Which of 10 crystals that contain germanium has a density of 6.02 g/cm³, within 0.20 g/cm³? We calculate the density for one candidate at a time with PBE in the unnamed code.

Known mean atomic mass of each candidate:

| candidate | structure | mean atomic mass (u) |
|---|---|---|
| Ge3N | P-4m2 | 58.0 |
| V2GeO2 | P-3m1 | 41.3 |
| Zr3MoGe | P6/mmm | 88.5 |
| GaGe | R-3m | 71.2 |
| CaGeH4 | I4_1/amd | 19.5 |
| Ge2Sn3 | I4/mmm | 100.3 |
| GeSn5 | P4/mmm | 111.0 |
| ZrNbGe2 | I4/mmm | 82.3 |
| GeCl5 | P4/mmm | 41.6 |
| VGe3 | P6/mmm | 67.2 |

In earlier results for crystals that contain germanium, the mean atomic mass and the density mostly rise together. A higher mean atomic mass points to a higher density. This guides the search.

1. Candidate 1 is ZrNbGe2, with a result of 7.65 g/cm³.
2. Above the target, so we move to a lower mean atomic mass. Ge3N has 58.0 u and gives 5.36 g/cm³.
3. A linear estimate from the last two results gives a mean atomic mass of about 65.0 u. The closest remaining candidate is VGe3, at 67.2 u. The result is 5.16 g/cm³.
4. The result for VGe3 moved away from the target, against the rule of thumb. So mean atomic mass is not all that counts. The search goes on. To bring the value up I chose GaGe, whose mean atomic mass of 71.2 u is higher. Its result is 6.02 g/cm³.

This crystal is the match. The search took four runs.